We search 16 crystals of space group I4/mmm for one with a density of 4.90 g/cm³ to within 0.20 g/cm³, computing each candidate in turn with CHGNet 0.3.0 in the chgnet package.

Each candidate's mean atomic mass, known in advance, is given in the table.

| candidate | mean atomic mass (u) |
|---|---|
| Sr2VO4 | 41.5 |
| In2CdF4 | 59.7 |
| Ni | 58.7 |
| Ba2Fe2Se2OF2 | 66.5 |
| MnIn2F4 | 51.5 |
| BaSrCa2Ti4O12 | 34.4 |
| ZrAu2 | 161.7 |
| LaAu2Si2 | 117.8 |
| BaCu2Se2 | 84.5 |
| VNi3 | 56.8 |
| PrCo2Si2 | 63.0 |
| MnCd2O4 | 49.1 |
| Ta2O5 | 63.1 |
| Ba2SnO4 | 65.3 |
| Ba2SiO4 | 52.4 |
| Ba2GeO4 | 58.8 |

Among crystals of space group I4/mmm, previous calculations indicate that those with a higher mean atomic mass tend to have a higher density. The search uses this trend.

1. Starting with BaCu2Se2, we obtain a density of 6.42 g/cm³.
2. Too high: the next candidate needs a lower mean atomic mass. Ba2SnO4, at 65.3 u, yields 6.35 g/cm³.
3. The result exceeds the target. We turn to MnCd2O4, whose mean atomic mass is lower at 49.1 u, and obtain 6.84 g/cm³.
4. The result for MnCd2O4 moved away from the target, against the rule of thumb, so mean atomic mass does not account for everything. Since the value lies above the target, we choose BaSrCa2Ti4O12, a crystal with a lower mean atomic mass (34.4 u). It returns 4.68 g/cm³.
5. Linear estimation gives a mean atomic mass of about 35.9 u for the target. Among the candidates left, Sr2VO4 lies nearest at 41.5 u, and its result is 5.03 g/cm³.

With the target of 4.90 g/cm³ met, this crystal is the one sought, found after five runs.